# Finding the share of Nb replaced by Ti that gives Nb2CN (R-3m) the lattice parameter a we want

This example shows how to search for the share of Nb replaced by Ti that brings the lattice parameter a of Nb2CN (R-3m) to 3.149 Å, within 0.002 Å. Each run is an r2SCAN calculation in the unnamed plane-wave code. Runs are possible at 0, 7.14, 12.5 and 25 %, and at no other settings in between or beyond these.

The first run, at 7.14 %, gives 3.141 Å. Too low, then. One run alone does not show the direction, so we also run at 0 %, which gives 3.150 Å. The result is close enough to the target value of 3.149 Å, so no further runs are needed. For the record, interpolation between the runs puts exactly 3.149 Å at about 0.79 %.